The question here is which of 10 crystals of space group P4_2/mnm reaches a formation energy of -2.3054 eV/atom, give or take 0.0900 eV/atom. We calculated the formation energy one candidate at a time, using PBEsol in GPAW 26.7.0.

The table below lists the mean nearest-neighbour distance of each candidate, taken from earlier calculations.

| candidate | mean nearest-neighbour distance (Å) |
|---|---|
| In3Co | 2.580 |
| Ga3Fe | 2.357 |
| Nb2CoO6 | 1.984 |
| Ga3Ir | 2.451 |
| ZnS | 2.295 |
| Ga3Co | 2.349 |
| Ga3Re | 2.495 |
| Tl3Co | 2.662 |
| Ga3Os | 2.454 |
| VO2 | 1.913 |

To pick candidates, we used a trend from earlier results for crystals of space group P4_2/mnm. There, a larger mean nearest-neighbour distance mostly comes with a higher formation energy. First we calculated Ga3Ir: -0.3625 eV/atom. Since this is too high, the next candidate should have a smaller mean nearest-neighbour distance. We chose VO2 (1.913 Å) and got -2.3741 eV/atom. That is close enough, so this is the one.